At which pressure does the density of TiNiGe (half-Heusler) come to 7.267 g/cm³, within 0.020 g/cm³? This is answered with calculations using PBEsol in VASP. The choice is limited to 0, 3, 6 and 12 GPa, because runs were possible only at these settings.

A first run at 0 GPa results in 6.808 g/cm³. Up to this point the value was too low. It is known that pressure raises the density, so the search moved to 6 GPa and obtained 7.048 g/cm³.

A linear estimate from the last two runs puts the target at about 11.5 GPa, so the next run is at 12 GPa, the nearest setting available. It gives 7.263 g/cm³. This is within the tolerance, so the search ended after three runs.